We calculate the mean nearest-neighbour distance of 11 crystals of space group Pm-3n with r2SCAN+rVV10 in VASP, one candidate at a time, until one comes within 0.0080 Å of 2.7495 Å.

The following table gives the mean atomic mass of each candidate, known before the search starts.

```
candidate,mean atomic mass (u)
Nb3Si,76.7
Nb3Au,118.9
Ta3Sn,165.4
Mo3Sn,101.6
VGe3,67.2
Nb3Sn,99.4
Nb3Pt,118.4
AlMo3,78.7
VPb3,168.1
VSi3,33.8
Nb3Al,76.4
```

For crystals of space group Pm-3n, earlier calculations suggest that mean atomic mass and mean nearest-neighbour distance tend to rise together. The choice of the next candidate follows this trend.

For VGe3, the first candidate, we get 2.6079 Å.

We need to go up, so we try Nb3Au, whose mean atomic mass of 118.9 u is higher. The calculation gives 2.6909 Å.

From the last two results, a linear estimate gives a mean atomic mass of about 155.4 u. Ta3Sn, at 165.4 u, is the closest remaining candidate, and the calculation gives 2.7228 Å.

Below target. Going to a higher mean atomic mass, we calculate VPb3 (168.1 u) and get 3.0679 Å.

This is where the search stops. Judging by the results and the guiding rule, a matching crystal would have a mean atomic mass somewhere between 165.4 u and 168.1 u. Among the candidates not yet tried, none lies there. The closest result so far is 2.7228 Å, for Ta3Sn.